The aim here is to find the share of Si replaced by Pb at which HfNiSi (half-Heusler) has a band gap of 0.334 eV, within 0.020 eV, using PBEsol calculations in Quantum ESPRESSO 7.5. Only the settings 0, 25, 50, 75 and 100 % are available for runs in this workflow.

A first calculation at 50 % returns 0.414 eV.

The value is above the target. With only one point, the direction is not yet known, so the next run is at 75 %, giving 0.346 eV.

The result is close enough to 0.334 eV, and the search stops here after two runs.